We now seek, among 10 crystals of space group P6_222, a crystal with a density of 8.87 g/cm³, allowing 0.30 g/cm³. The density is obtained with r2SCAN in GPAW for one candidate after another.

The following table lists the known mean atomic mass of every candidate.

```
candidate	mean atomic mass (u)
CO2	15
Mg2Cu	37
TiO2	27
NbSi2	50
TaSi2	79
SiSe2	62
SiO2	20
WSi2	80
SnO2	50
GeO2	35
```

Among crystals of space group P6_222, a higher mean atomic mass has mostly gone together with a higher density in earlier results, and the search makes use of this. We begin with SiSe2 and obtain 3.24 g/cm³. The result lies below the target. We therefore turn to a crystal with a higher mean atomic mass, namely WSi2 (80 u), and obtain 9.91 g/cm³. A linear estimate from the last two results places the target near a mean atomic mass of 77 u. The closest candidate left is TaSi2, with 79 u. It yields 9.06 g/cm³. This crystal is therefore the one we were looking for.